This search looked for the share of Co replaced by Cu that brought the net spin moment per atom of Co2NiRh (Pmm2) to 0.86 μB, with a tolerance of 0.04 μB, using PBE in the unnamed code. Runs were possible only at the following settings: 0, 25, 50 and 75 %.

At 75 %, the first run gave 0.47 μB. A value that was too low came from the first run, which had used the setting at the end of the range. The search therefore continued with 50 % on the only side left, and this run gave 0.83 μB. This value was accepted as within the tolerance, which ended the search.